Here we have 10 films that contain carbon, and we want the one whose electron affinity is 2.824 eV, within 0.060 eV. We'll compute electron affinity candidate by candidate with PBEsol in GPAW.

The table below collects the band gap of the candidates, as found in earlier calculations.

```
candidate       crystal structure                   film  band gap (eV)
ZrSiC2(11-20)              P6_3mc                  5.0 Å           0.16
SnC(110)              zinc blende       10.7 Å, H-capped           1.66
Si2GeSnC2(010)                 Cm                  6.9 Å           0.23
In2CS(11-20)                  R3m                  3.8 Å           1.06
VGaC2(11-20)               P6_3mc                  8.3 Å           0.39
Si5Ge2C3(100)                  C2                 15.3 Å           0.38
HfSiC2(11-20)                 R3m                  9.8 Å           0.77
Si3Ge2C(100)                I-4m2        7.3 Å, H-capped           0.35
ZnSiCS(11-20)                   –  8 Å, S at the surface           0.75
SiCO4(110)                 C222_1                  4.4 Å           6.24
```

Earlier results for films that contain carbon show that those with a larger band gap mostly have a smaller electron affinity. We can use that to guide the choice.

Starting with Si3Ge2C(100), the result is 3.706 eV. Too high. Next is SnC(110), whose band gap is larger at 1.66 eV, and it gives 2.801 eV. This one meets the target of 2.824 eV within the tolerance, which makes it the crystal we were after.